Target: a mean nearest-neighbour distance of 1.935 Å (tolerance 0.001 Å) for Ti3WO8 (P2/m), to be reached by adjusting the pressure. Method PBEsol, code Quantum ESPRESSO. The available settings are 0, 2.5, 5 and 7.5 GPa, and runs at any other setting are not possible.

At 0 GPa, the result is 1.940 Å. The search moves to 5 GPa, because the value is too high and pressure usually brings the atoms closer together. At 5 GPa the result is 1.929 Å.

From the last two runs, a linear estimate gives roughly 2.3 GPa. The closest setting that can be used is 2.5 GPa. It yields 1.934 Å. This is within the tolerance, and the search ends after three runs.